Among 11 crystals that contain potassium, the aim is to find a crystal with a Young's modulus of 245 GPa, within 10 GPa. Each candidate is calculated in turn, using PBE in VASP.

As a starting point, the workflow draws on earlier calculations of the mean nearest-neighbour distance, listed here for every candidate.

| candidate | structure | mean nearest-neighbour distance (Å) |
|---|---|---|
| KSrBr3 | P4/mbm | 3.129 |
| Rb3K3Ag2O2 | P-4m2 | 2.975 |
| K2PtC2 | P-3m1 | 2.129 |
| K2NbSbO6 | Fm-3m | 2.172 |
| RbKSr2Cl6 | Cmmm | 2.982 |
| RbKAu2 | Heusler | 3.562 |
| KNaTa2O6 | P4/mmm | 2.161 |
| KBiS2 | R-3m | 2.959 |
| KLaZr2O6 | Fm-3m | 2.254 |
| KCl | rock salt | 3.191 |
| KNaSe | half-Heusler | 3.183 |

For crystals that contain potassium, a larger mean nearest-neighbour distance has mostly been found together with a lower Young's modulus in earlier results. The search uses this to decide which candidate to calculate next. The first candidate is KNaSe, whose Young's modulus comes out as 18 GPa. The result falls short of the target, so the search moves to KNaTa2O6, whose mean nearest-neighbour distance of 2.161 Å is smaller. It gives 286 GPa. From the last two points, a linear estimate suggests a mean nearest-neighbour distance of roughly 2.317 Å. The candidate nearest to this is KLaZr2O6, with 2.254 Å, and its result is 217 GPa. Following a straight line through the previous two results, the target should lie at a mean nearest-neighbour distance near 2.216 Å. Of the crystals not yet calculated, K2NbSbO6 (2.172 Å) is closest, giving 276 GPa. With the results in hand, the search comes to an end without a crystal that fits. Both the guiding rule and the values so far indicate a mean nearest-neighbour distance between 2.172 Å and 2.254 Å for the wanted crystal, but the untried candidates all fall outside that range. The best approach to 245 GPa was KLaZr2O6's, at 217 GPa.